**Finding the biaxial strain in the (111) plane that gives Cs3Rb (Fm-3m) a set Fermi velocity**

Which biaxial strain in the (111) plane gives Cs3Rb (Fm-3m) a Fermi velocity of 4.396 ×10⁵ m/s, within 0.004 ×10⁵ m/s? Each run is a PBEsol calculation in GPAW 26.7.0. The available settings are -2, -1, 0, +1 and +2 %, and no runs can be made at other values.

The first run, at +1 %, gives 4.471 ×10⁵ m/s. This is too high, but one point gives no direction. Trying 0 %, which gives 4.457 ×10⁵ m/s. Not far enough yet. −2 %, further on, yields 4.396 ×10⁵ m/s. This meets the target within the tolerance, and no further runs are needed.